Search over biaxial strain in the plane normal to [001] for a specified pressure of RbVN2 (I-42d)

At what biaxial strain in the plane normal to [001] does RbVN2 (I-42d) have a pressure of -1.03 GPa, within 0.20 GPa? This is determined by calculation, using PBEsol in the unnamed code. Only the settings -3.12, -2.02, -1.23, -1.11 and +1.83 % are available for calculation.

The initial run was made at -1.23 % and gave 0.85 GPa.

The value so far is too high. Since stretching a crystal lowers the pressure in it, the next setting is -1.11 %, on the side this indicates. It gives 0.77 GPa.

The last two runs, joined by a straight line, point to about +1.59 %. The run at +1.83 %, the nearest available, gives -1.07 GPa.

This meets the target of -1.03 GPa within tolerance. The search is complete after three runs.